**Progress on a search of crystals that contain sulfur by volume per atom**

Using PET-MAD-S 1.6 in UPET 0.3.1, we calculate the volume per atom of 14 crystals that contain sulfur one at a time until we find one at 22.070 Å³, within 0.600 Å³. The following table lists the mean atomic mass of each candidate, known before the search.

\begin{tabular}{lrr}
\hline
candidate & structure & mean atomic mass (u) \\
\hline
CdPb3Te2S2 & P4/mmm & 131.7 \\
Cu2GePbS4 & I-4 & 66.9 \\
Mg3Zn2CdSe3S3 & Cm & 54.1 \\
Y4CdAs4S & R3m & 80.0 \\
MoS2O9 & P4/mmm & 25.3 \\
Mg4CdS5 & R3m & 37.0 \\
WSO2 & Cmmm & 62.0 \\
NbRe3Te4S4 & R3m & 107.5 \\
Mg3HgTe3S & Pmm2 & 86.0 \\
PbSnS2 & Cm & 97.5 \\
TaVS5 & P-1 & 56.0 \\
NbS & I4\_1md & 62.5 \\
Sn3Se2S & I4/mmm & 91.0 \\
Cd5Se2S3 & Cm & 81.6 \\
\hline
\end{tabular}

Earlier results for crystals that contain sulfur show that those with a higher mean atomic mass mostly have a larger volume per atom. We use this to guide the choice of candidates.

A first run for PbSnS2 yields 25.925 Å³.

Since the value is too high, we picked Cd5Se2S3, which has a lower mean atomic mass of 81.6 u. The result is 26.671 Å³.

Here the rule of thumb fails. Cd5Se2S3 moves away from the target, so more than the mean atomic mass matters. Since the value is too high, we picked WSO2, which has a lower mean atomic mass of 62.0 u. The result is 18.178 Å³.

The last two results define a straight line that reaches the target at a mean atomic mass of about 71.0 u. Among those left, Cu2GePbS4 is closest (66.9 u), and its result is 21.726 Å³.

That matches the target of 22.070 Å³ within the tolerance, and the search ends after four runs.